r2SCAN+D3(BJ) calculations in VASP are used to find the biaxial strain in the (0001) plane that gives In2SeS (P-6m2) a mean nearest-neighbour distance of 2.574 Å. A result within 0.001 Å counts as a match. Calculations can be run at -1, 0, +1 and +2 % and at no other settings.

At 0 %, the first result is 2.583 Å. A value that is too high calls for a change of setting. It is known that stretching a crystal usually moves its atoms apart. This points to −1 %. With −1 %, the value is 2.574 Å. The search ends here, after two runs. The result is within the tolerance.